# Finding the strain along [001] under uniaxial stress that gives Ba2ZrTiO6 (P4/mmm) the wanted minimum direct gap

We need the strain along [001] under uniaxial stress that brings the minimum direct gap of Ba2ZrTiO6 (P4/mmm) to 2.22 eV, within 0.01 eV. Runs are made with PBEsol in CP2K. Before these calculations, the structures were relaxed with LDA. The calculations cover 0, +1.5, +3 and +4.5 %. No other settings are available.

First run, at 0 %: 2.03 eV.

The first run used a setting at the end of the range. Its result was too low. Only settings on one side remain. The next run uses +3 %. It gives 2.22 eV.

This falls within the tolerance, and the search is done.